Which of 9 crystals of space group Pna2_1 that contain nitrogen has a band gap of 2.57 eV, within 0.20 eV? The band gap is calculated with r2SCAN in VASP 6.6.1, one candidate at a time.

From earlier calculations, the volume per atom is already known for each candidate:

```
candidate  volume per atom (Å³)
BeSiN2                     8.35
MgGeN2                    11.73
MgSiN2                    10.58
ZnSnN2                    13.51
GaInN2                    13.37
ZnGeN2                    11.39
InAlN2                    12.73
ZnSiN2                    10.29
ScAlN2                    12.17
```

To pick the next candidate, we use a trend seen in earlier results for crystals of space group Pna2_1 that contain nitrogen: a larger volume per atom mostly comes with a smaller band gap. First, ScAlN2 is calculated, giving 3.38 eV. Since the result is too high, we pick a crystal with a larger volume per atom, namely GaInN2 (13.37 Å³), and get 0.98 eV. Taking a straight line through the last two points, the target falls at a volume per atom of about 12.57 Å³. Nearest among the rest is InAlN2 at 12.73 Å³, giving 2.07 eV. Here the search comes to an end without finding a suitable crystal. Based on the results and on the rule used to choose candidates, a volume per atom between 12.17 Å³ and 12.73 Å³ would be needed, but none of the untried candidates has one. For reference, the closest result was for InAlN2, at 2.07 eV.